**Selecting from crystals that contain antimony by density**

Among 13 crystals that contain antimony, we want one with a density of 6.122 g/cm³, give or take 0.200 g/cm³. The calculations use PBE+D3 in VASP and treat one candidate per run.

To guide the choice, here is the mean atomic mass of every candidate, known before the search.

```
candidate     structure  mean atomic mass (u)
Ga2SbN             P3m1                 68.80
Bi3Sb                Pm                187.17
Al2GaInSb4          R3m                 90.69
SbO2             rutile                 51.25
InSb        zinc blende                118.29
AlSb        zinc blende                 74.37
LaSb          rock salt                130.34
Al3SbAsP           P3m1                 51.43
BiSb             P2_1/m                165.37
SbI3Cl8             P-1                 65.51
BiSbTe3             R3m                142.71
Mg3Sb2            P-3m1                 63.29
Mg3Sb2            Pn-3m                 63.29
```

To choose the next candidate, the workflow relies on earlier results for crystals that contain antimony: in these, a higher mean atomic mass mostly comes with a higher density.

The first candidate is BiSbTe3, and its density comes out as 7.085 g/cm³. The target lies below this result, so the search continues with LaSb, which has a lower mean atomic mass of 130.34 u. It yields 6.314 g/cm³. That settles it after two runs: this crystal is the one we were looking for.